At what pressure does the mean nearest-neighbour distance of YS (rock salt) reach 2.7164 Å, within 0.0020 Å? Calculations with PBEsol in VASP answer the question. Runs were possible at a fixed set of values, namely 0, 1.5, 3, 4.5 and 6 GPa.

At 0 GPa, the first calculation yields 2.7289 Å.

The value stands too high at this point. Because pressure usually brings the atoms closer together, the right move is clear. The search goes to 3 GPa. There it finds 2.7042 Å.

By a linear estimate, the target lies near 1.5 GPa. The next run uses the closest setting, 1.5 GPa. It returns 2.7162 Å.

That counts as a match for 2.7164 Å. The search stops after three runs.